### Crystals of space group I-4m2 that contain tellurium: a search by bulk modulus

The question is which of 12 crystals of space group I-4m2 that contain tellurium has a bulk modulus of 42.7 GPa, to within 0.7 GPa. To answer it, we calculate the bulk modulus candidate by candidate, using PET-OMAD-S in UPET 0.3.1. From earlier calculations we already know the volume per atom of each candidate. Here they are:

```
candidate	volume per atom (Å³)
Mg5TeSe4	27.48
KLiHgTe2	29.86
Zn8Te4Se3S	24.69
Hg3Te2S	31.34
BeCd2Te2S	26.69
Cd5TeSe4	29.30
ZnHg2Te3	32.29
Sc2SnTe4	29.89
Mg2Zn2CdTe5	31.30
MgCd2Te3	33.94
Cd3Te2S	30.80
Be2HgTe2Se	23.86
```

We can use a trend seen in earlier results for crystals of space group I-4m2 that contain tellurium. Those with a larger volume per atom mostly have a lower bulk modulus, which tells us where to look.

For Be2HgTe2Se, the first one we try, the bulk modulus is 56.9 GPa. The value is above the target. We move to a larger volume per atom and pick Cd5TeSe4, with 29.30 Å³, which gives 48.9 GPa. The linear estimate from the last two results is a volume per atom of about 33.52 Å³. Among those left, MgCd2Te3 is nearest at 33.94 Å³, and its result is 38.3 GPa. If we draw a straight line through the last two results, the target falls at a volume per atom of about 32.01 Å³. The closest remaining candidate is ZnHg2Te3 (32.29 Å³), which gives 43.0 GPa. That is the crystal we wanted. The search ends here.